# Worked solution: matching the volume per atom of ZnO (wurtzite) by choice of biaxial strain in the (0001) plane

I search for the biaxial strain in the (0001) plane at which the volume per atom of ZnO (wurtzite) comes to 11.997 Å³, accepting a deviation of 0.020 Å³. Each run is a PBEsol calculation in VASP. Runs are only possible at 0, +1.2, +2.4 and +3.6 %.

At 0 % I obtain 11.859 Å³. So far the value is too low. From physics, stretching a crystal usually gives it more volume. I therefore continue with +1.2 %, and the result is 11.996 Å³. The result lies within the tolerance, and I end the search.